Which of 13 crystals of space group F-43m has a static permittivity of 15.73, within 2.00? The static permittivity is calculated for one candidate at a time with PBEsol in VASP.

For each candidate, the band gap from earlier calculations is as follows.

| candidate | band gap (eV) |
|---|---|
| TiGeO4 | 4.378 |
| KNaGeF6 | 5.952 |
| KBaZrNbO6 | 2.291 |
| TiSnO4 | 3.890 |
| TiSiO4 | 4.094 |
| SrLaTiAlO6 | 2.864 |
| Sc4ZnCdO8 | 2.983 |
| CsRbPtCl6 | 1.885 |
| SrTaSbO6 | 2.896 |
| MgAl4CdO8 | 3.564 |
| TiCO4 | 3.496 |
| SiCO4 | 5.847 |
| Na4WMoO8 | 4.546 |

Among crystals of space group F-43m, a larger band gap has mostly gone with a lower static permittivity in earlier results. The choice of candidates follows this rule.

For SiCO4, the first candidate, the static permittivity comes out as 5.00. Since the value is too low, TiGeO4 follows, with its smaller band gap of 4.378 eV. The result is 5.13. Too low, so the search turns to a smaller band gap, choosing TiSnO4 (3.890 eV), which gives 4.85. With TiSnO4 the result moved away from the target, so band gap is an imperfect guide. To raise the result, TiCO4, with a smaller band gap of 3.496 eV, is calculated next: 7.75. From the last two results, a linear estimate gives a band gap of about 2.412 eV. The closest candidate left is KBaZrNbO6 (2.291 eV), which gives 117.67. Too high, so the search turns to a larger band gap, choosing Sc4ZnCdO8 (2.983 eV), which gives 16.69. This crystal meets the criterion, and the search concludes after six runs.